The question for Ta6NbC7 (Immm) is at which biaxial strain in the (001) plane its volume per atom reaches 11.14 Å³, within 0.01 Å³. We are answering it with MACE-MPA-0 calculations in MACE. We can carry out the calculations at -1, -0.5, 0, +0.5 and +1 %, and at no other settings.

We started at 0 % and got 11.21 Å³.

So far the result is too high. Since stretching a crystal usually gives it more volume, we moved to -0.5 % next, and that gave 11.14 Å³.

This meets the target of 11.14 Å³ within the tolerance, and the search is finished.